The aim is to find the biaxial strain in the (001) plane at which the strain normal to the plane of Au2PTe3I2 (Pm) reaches 2.664 %, within 0.300 %. Calculations with PBE in VASP are used to answer this. Runs can be performed at -2, -1, +1 and +2 %, and at no settings in between.

The first run, at +2 %, gives -2.344 %.

At this point the result is too low. It is known that a crystal that is stretched in a plane usually gets thinner across it. This points the search toward -1 %, where the value is 1.231 %.

From the last two runs, a linear estimate puts the target at about -2.2 %. The closest setting available is -2 %, and there the result is 2.753 %.

Since this falls within the tolerance, the search is finished.